The task is to find the biaxial strain in the (0001) plane at which ZrCu2P2 (P-3m1) has a density of 6.25 g/cm³, within 0.01 g/cm³, using PBEsol calculations in VASP. Here the choice is restricted: a run can be set up at -0.8, 0, +0.8 and +1.6 %, but nowhere else.

At +1.6 %, the starting point, the result is 6.07 g/cm³. It is well established that stretching a crystal usually lowers its density. Given that the current value is too low, 0 % is the natural next choice, and it yields 6.19 g/cm³.

The last two points, joined by a straight line, suggest about -0.80 %. Taking the nearest setting, -0.8 %, the result is 6.25 g/cm³. That is within the tolerance, so the search ends after three runs.